### Searching among crystals that contain cadmium for a crystal with a set shear modulus

Among 10 crystals that contain cadmium, I look for one whose shear modulus is 19 GPa within 1 GPa. Each candidate gets its own Stillinger-Weber calculation in LAMMPS. The mean nearest-neighbour distance of each candidate is known from earlier calculations and is listed below.

| candidate | structure | mean nearest-neighbour distance (Å) |
|---|---|---|
| Zn2Cd3HgTe6 | Cm | 2.708 |
| ZnCd2HgS4 | Cm | 2.431 |
| Cd4HgSe5 | I-4m2 | 2.622 |
| Cd4Hg2TeSe5 | P3m1 | 2.636 |
| Zn3Cd2Se2S3 | Cm | 2.412 |
| ZnCd3Te2S2 | Cmm2 | 2.531 |
| Cd4TeSeS2 | P1 | 2.572 |
| Zn2Cd2TeSeS2 | Amm2 | 2.473 |
| Cd2HgSeS2 | I-4m2 | 2.550 |
| ZnCd3SeS3 | Imm2 | 2.456 |

In earlier results for crystals that contain cadmium, the shear modulus mostly went down when the mean nearest-neighbour distance went up. This guides the search.

My first run is for ZnCd3Te2S2, and the result is 28 GPa.

That is too high, so I take a crystal with a larger mean nearest-neighbour distance next: Zn2Cd3HgTe6, whose mean nearest-neighbour distance is 2.708 Å. It gives 19 GPa.

That matches the target of 19 GPa within the tolerance, and I stop after two runs.